### Determination of the biaxial strain in the (100) plane required for a given net spin moment per atom of MnCo2WP2 (Pmn2_1)

We determine the biaxial strain in the (100) plane for which the net spin moment per atom of MnCo2WP2 (Pmn2_1) comes to 0.588 μB, within 0.004 μB, by a sequence of calculations with PBEsol in Quantum ESPRESSO. At settings other than 0, +1, +2 and +3 %, no runs could be done.

The calculation at 0 % serves as a starting point and gives 0.530 μB.

The value from the first run is too low, and that run used the extreme setting. Accordingly, the search continues on the one remaining side with +2 %, which gives 0.586 μB.

Since this value satisfies the tolerance, the search terminates after two runs.